Finding the strain along [010] under uniaxial stress that gives Au2P3 (C2/m) the wanted volume per atom

This entry searches for the strain along [010] under uniaxial stress at which the volume per atom of Au2P3 (C2/m) is 18.706 Å³, allowing 0.005 Å³. PBEsol calculations in GPAW supply the values. The calculations can be set up at -1.6, -0.8, 0, +0.8 and +1.6 %, and at no other settings.

I start at 0 %, which gives 18.755 Å³. The value so far is too high. Since stretching a crystal usually gives it more volume, the next run moves to −1.6 %, which gives 18.706 Å³. With this result inside the tolerance, the search is complete after two runs.